The aim is to set the share of Li replaced by Na so that Li4ScNbN4 (P2/m) reaches a mean nearest-neighbour distance of 2.0696 Å, to within 0.0070 Å. Calculations with PET-OMat-S in UPET are used for this. We can only run the calculations at 0, 25, 50, 75 and 100 %.

To begin, we take 75 %. This yields 2.1924 Å.

The result lies above the target, and one run gives no direction. So we also run at 100 %, which gives 2.2497 Å.

A linear estimate from the last two points puts the target near 21 %. We run at 25 %, the closest setting on offer, and get 2.0686 Å.

This is within the tolerance, so the search ends.